The aim is to find the share of N replaced by C at which the mean nearest-neighbour distance of Zr3HfN4 (I4/mmm) reaches 2.275 Å, to within 0.003 Å. The mean nearest-neighbour distance is calculated with PBE in Quantum ESPRESSO. Calculations are available only at the following settings: 0, 37.5, 50, 75 and 100 %.

The first setting tried is 100 %, and the value there is 2.342 Å. With the first value too high at an end of the available range, all remaining settings lie on one side of it. Next comes 50 %, at which the result is 2.305 Å. The last two runs, joined by a straight line, point to about 9 %. The nearest setting that can be used is 0 %, giving 2.275 Å. This value is acceptable, being within the tolerance, and the search concludes with three runs in all.

All of the runs mentioned so far are collected below, in the sequence in which they were made.

| share replaced (%) | mean nearest-neighbour distance (Å) |
|---|---|
| 100 | 2.342 |
| 50 | 2.305 |
| 0 | 2.275 |